# Finding a crystal with a specified elastic constant C11 among crystals of four elements

For 11 crystals of four elements, the aim is to find one with an elastic constant C11 of 145 GPa (tolerance 10 GPa). The elastic constant C11 was obtained one candidate at a time, using PET-OMat-S in UPET. Earlier calculations provide mean nearest-neighbour distance for all candidates, as summarised below.

```
candidate    structure  mean nearest-neighbour distance (Å)
Al5Sb3AsP          R3m                                 2.54
TiCoCuPd          P4mm                                 2.55
Li2CrCoP2        P-4m2                                 2.39
SiGe4SnN8          R3m                                 1.92
Pd2Pt2SiGe       P-6m2                                 2.57
LiCrSeS            R3m                                 2.50
Ba2InPO6        P4/mmm                                 2.07
Co2Ni2PdPt        P3m1                                 2.51
Ta2NbSiC2         I4mm                                 2.28
Ga2In3As2P3        R3m                                 2.49
RbK3Na4Se4       P-43m                                 3.19
```

For crystals of four elements, earlier results show that a larger mean nearest-neighbour distance mostly goes with a lower elastic constant C11. This was used to guide the choice.

1. The search begins with SiGe4SnN8. Its elastic constant C11 comes out as 442 GPa.
2. As the result is above the target, Pd2Pt2SiGe was chosen next for its larger mean nearest-neighbour distance (2.57 Å). This gives 146 GPa.

This crystal is thus the one that was sought, found after two runs.